I was looking for one among 13 crystals of space group P2/m that contain platinum with a net spin moment per atom of 1.678 μB, to within 0.040 μB. Each candidate was calculated in turn in VASP 6.6.1 using PBEsol. The density of states near the Fermi level of each candidate was already known from earlier calculations:

```
candidate	DOS within 0.2 eV of the Fermi level (states/eV per atom)
CoPd2Pt	1.35
FeCo2Pt	0.92
Co4PdPt2Ir	1.13
Fe4Ni5Pt	0.78
CoNiPt2	1.25
FeNiPt2	0.95
Co4PdPt2Rh	1.11
MnFe4Pt5	0.77
Co2PtRh	1.41
FeCoNiPt	0.88
MnFe3NiPt3	0.76
MnNiPdPt	0.77
Fe3NiPt3Ir	0.78
```

In earlier results for crystals of space group P2/m that contain platinum, the net spin moment per atom was mostly smaller when the density of states near the Fermi level was higher, which I used to pick the next candidate.

I started with Fe4Ni5Pt, which gave 1.420 μB.

Too low, so I moved to a lower density of states near the Fermi level and tried MnFe3NiPt3, whose density of states near the Fermi level is 0.76 states/eV per atom. The result was 1.701 μB.

That matched the target of 1.678 μB within the tolerance, which made this crystal the answer.